# Biaxial strain in the (10-10) plane as a route to a target in-plane stress in MgZn3CdO5 (R3m)

The question here is the biaxial strain in the (10-10) plane at which MgZn3CdO5 (R3m) attains an in-plane stress of -2.459 GPa, within 0.500 GPa, and it is answered by calculations with SevenNet-l3i5+D3(BJ) in SevenNet. Runs could be performed at -3, -1.5, +1.5 and +3 % and at no other settings.

The search begins at -3 %, which gives -5.008 GPa. Here the value was too low, and more stretching needs more tensile stress. The next setting chosen on that basis was -1.5 %, giving -2.531 GPa. That result is within the tolerance, and no further runs were needed.